# Bismuth-doped crystals: selection by substitution energy

The task is to find which of 12 bismuth-doped crystals has a substitution energy of 3.0 eV, within 0.3 eV. Single-candidate runs with r2SCAN in VASP are used.

For each candidate, the change in volume per atom from earlier calculations is as follows.

| candidate | crystal structure | defect | change in volume (%) |
|---|---|---|---|
| MoP | WC type | Bi-doped, cell of 36 atoms | 3.548 |
| Nb4Al2CN | P-3m1 | Bi-doped, cell of 32 atoms | 2.839 |
| MgPbTeSe | R3m | Bi-doped, cell of 28 atoms | 0.113 |
| SnSeS | Imma | Bi-doped, cell of 24 atoms | 1.686 |
| BaLaAuSi3 | Amm2 | Bi-doped, cell of 24 atoms | 3.407 |
| TaNb2CN2 | P3m1 | Bi-doped, cell of 24 atoms | 3.673 |
| MgCu3Se2S2 | P3m1 | Bi-doped, cell of 32 atoms | 2.222 |
| Si2GeC | P3m1 | Bi-doped, cell of 36 atoms | 2.418 |
| ZnS | zinc blende | Bi-doped, cell of 32 atoms | 3.237 |
| ZrWN2 | P-6m2 | Bi-doped, cell of 32 atoms | 2.526 |
| TaNbVN3 | R3 | Bi-doped, cell of 24 atoms | 3.822 |
| SiSnC2 | R3m | Bi-doped, cell of 28 atoms | 0.746 |

Trend for bismuth-doped crystals from earlier results: larger change in volume per atom, mostly higher substitution energy. The search follows this trend.

Starting with Bi-doped MgPbTeSe gives 1.6 eV.

The value is below the target. The next candidate, Bi-doped SiSnC2, has a larger change in volume per atom (0.746 %) and gives 2.2 eV.

A straight line through the last two results puts the target at a change in volume per atom of about 1.590 %. Of the remaining candidates, Bi-doped SnSeS comes nearest (1.686 %). It gives 1.2 eV.

The rule fails for Bi-doped SnSeS, whose result is further from the target. The change in volume per atom is not all that counts. Since the result falls short of the target, the search turns to Bi-doped Si2GeC, whose change in volume per atom is larger, at 2.418 %. Its result is 3.0 eV.

This crystal satisfies the tolerance for the target value 3.0 eV, which ends the search after four runs.